Which of the 10 crystals of space group P3m1 has a volume per atom of 19.40 Å³, give or take 0.60 Å³? I checked one candidate at a time with r2SCAN calculations in VASP 6.6.1. For guidance I had the mean atomic mass of all candidates already, as in this table.

| candidate | mean atomic mass (u) |
|---|---|
| BeSiN2 | 16 |
| InCuAu2Sb | 139 |
| Al3In5N8 | 48 |
| Si4Ge3Sn2C3 | 50 |
| Zn3Cd3Te5S | 100 |
| In6AsPN4 | 71 |
| ZrSi3O8 | 25 |
| Al2InBiAs2 | 88 |
| ScGa2N3 | 38 |
| Nb2Ge3Pb4C3 | 106 |

The guide here was a trend from earlier results for crystals of space group P3m1, in which a higher mean atomic mass mostly comes with a larger volume per atom.

1. First up was Nb2Ge3Pb4C3, with a result of 22.32 Å³.
2. The value was above the target. Going to a lower mean atomic mass meant Al2InBiAs2, at 88 u, which gave 27.47 Å³.
3. Against the rule of thumb, Al2InBiAs2 took the result further from the target, which shows that the mean atomic mass isn't all that matters. Since the result was too high, I moved to a crystal with a lower mean atomic mass, ScGa2N3 (38 u), and got 12.46 Å³.
4. Drawing a straight line through the last two points suggests a mean atomic mass of roughly 61 u. The closest remaining candidate is In6AsPN4, at 71 u, which gave 18.94 Å³.

Since this is within the tolerance, this crystal is the answer, found after four runs.